Target: an elastic constant C44 of 11 GPa, within 1 GPa. Candidates: 12 crystals that contain cadmium. Method: RPBE in SIESTA 5.4.2, one candidate per run. The volume per atom of the candidates, from earlier calculations, is listed below.

```
candidate,volume per atom (Å³)
CdS (zinc blende),27.390
ZnCd2Te2S (P3m1),32.240
ZnCdSeS (R3m),25.602
Cd2SeS (P-4m2),28.489
CdTe (wurtzite),37.338
CdTe (zinc blende),38.534
ScCd (CsCl type),22.843
MgCd3Se2S2 (P3m1),28.054
CdPb2S3 (P-3m1),26.020
RbCdF3 (cubic perovskite),18.830
CsCdCl3 (cubic perovskite),31.444
CdGeN2 (P3m1),14.768
```

Among crystals that contain cadmium, those with a larger volume per atom mostly have a lower elastic constant C44, according to earlier results. The search uses this trend.

We start with Cd2SeS. It gives 23 GPa. Since the value is too high, we try ZnCd2Te2S. Its volume per atom of 32.240 Å³ is larger. The result is 13 GPa. Too high, so a crystal with a larger volume per atom is tried: CdTe (wurtzite), at 37.338 Å³, which gives 11 GPa. This crystal matches the target of 11 GPa. No further candidates are needed.